### The minimum optical phonon frequency of SnS2 (single layer) as a function of the strain along a shortest lattice vector under uniaxial stress

Which strain along a shortest lattice vector under uniaxial stress brings the minimum optical phonon frequency of SnS2 (single layer) to 184 cm⁻¹, within 1 cm⁻¹, was established by successive PBEsol calculations with GPAW 26.7.0. Only the settings 0, +1, +2 and +4 % can be examined, as the runs are restricted to these values.

Starting at 0 %, the calculation gives 195 cm⁻¹.

With the first run placed at one end of the range of settings and its result too high, the remaining candidates all lay on one side, and the following run, at +1 %, gave 193 cm⁻¹.

The last step went in the right direction but not far enough, so the next calculation is made further on, at +2 %. It gives 192 cm⁻¹.

Continuing in the same direction, the calculation at +4 % gives 184 cm⁻¹.

This is close enough to the target of 184 cm⁻¹, and the search ended after four runs.

The following table gathers all of the runs described above, arranged in the order in which they were made.

\begin{tabular}{lr}
\hline
strain (\%) & min. optical phonon at Γ (cm⁻¹) \\
\hline
0 & 195 \\
1 & 193 \\
2 & 192 \\
4 & 184 \\
\hline
\end{tabular}